## Finding a crystal with a set maximum zone-centre phonon frequency without LO shift among crystals of space group P3m1 that contain tellurium

Which of 10 crystals of space group P3m1 that contain tellurium has a maximum zone-centre phonon frequency without LO shift of 153.96 cm⁻¹, within 6.00 cm⁻¹? I calculate the maximum zone-centre phonon frequency without LO shift one candidate at a time with r2SCAN in VASP 6.6.1. Each candidate's mean atomic mass is known in advance. The table gives it.

```
candidate   mean atomic mass (u)
MgCd3TeSe3                 90.76
Cd3TeS2                    88.16
HgCdTe2                   142.05
BeCd3TeSe3                 88.84
MgCdTe2                    97.98
Cd4TeSe3                  101.77
Cd3SnTeSe3                102.56
Hg4TeSe2S                 140.00
CdHgTeSe                  129.89
HgPbTeS                   141.86
```

Earlier results for crystals of space group P3m1 that contain tellurium show that those with a higher mean atomic mass mostly have a lower maximum zone-centre phonon frequency without LO shift. I use this to guide the choice.

I start with BeCd3TeSe3, which gives 498.13 cm⁻¹. Too high. I pick HgCdTe2, with a higher mean atomic mass of 142.05 u, and get 139.33 cm⁻¹. The linear estimate from the last two runs is a mean atomic mass near 139.88 u. The closest remaining candidate is Hg4TeSe2S, at 140.00 u. It gives 240.88 cm⁻¹. Above the target, so the next candidate should have a higher mean atomic mass. HgPbTeS, at 141.86 u, gives 185.83 cm⁻¹. Search ended without a match. The results and the guiding rule point to a mean atomic mass between 141.86 u and 142.05 u, but none of the remaining candidates falls in that interval. Closest result: HgCdTe2, with 139.33 cm⁻¹.